To find the biaxial strain in the (0001) plane at which AlGa2InO6 (R3) attains a density of 6.28 g/cm³, within 0.01 g/cm³, we performed a series of MACE-MPA-0+D3(BJ) calculations with MACE. Since runs are possible only at -1.5, -1, -0.5 and 0 %, the answer is restricted to these values.

The search started from -0.5 %, which gives a value of 6.20 g/cm³. It is known that stretching a crystal usually lowers its density. As the current result was too low, this pointed to -1 % as the next setting, and the run there gave 6.24 g/cm³. The straight line defined by the last two results crosses the target at approximately -1.50 %, so the next run was made at -1.5 %, the nearest available setting. It yields 6.28 g/cm³. The result is thus within the tolerance, and the search concluded after three runs in total.